Which of the 13 crystals that contain zinc has a volume per atom of 19.4 Å³, within 0.5 Å³? We calculate the volume per atom of one candidate after another with PET-OMAD-S+D3(BJ) in UPET 0.3.1. The following list gives the known mean atomic mass for all candidates.

| candidate | structure | mean atomic mass (u) |
|---|---|---|
| ZnCd3Se2S2 | Pm | 78.08 |
| ZnSe | P6_222 | 72.18 |
| Zn2SiSnN4 | Pc | 41.70 |
| MgZnO2 | P6_3mc | 30.42 |
| ScZnGaO4 | R3m | 34.87 |
| Zn3CdO4 | P3m1 | 46.57 |
| ZnCdSe2 | R3m | 83.93 |
| ZnSe | NiAs type | 72.18 |
| BaSrZnMoO6 | R-3m | 48.23 |
| ZnIn2Se4 | I-4 | 87.27 |
| MgZn2Si3N6 | Cm | 26.95 |
| ZnS | wurtzite | 48.72 |
| ZnSiAsP | P-4 | 49.84 |

Within crystals that contain zinc, those with a higher mean atomic mass have in earlier results mostly shown a larger volume per atom, so the mean atomic mass serves as a guide when choosing among the candidates.

The search starts with MgZnO2, for which the result is 11.6 Å³. That is too low, so the next candidate should have a higher mean atomic mass: ZnSiAsP, with 49.84 u, which gives 19.4 Å³. This crystal satisfies the target of 19.4 Å³, which ends the search.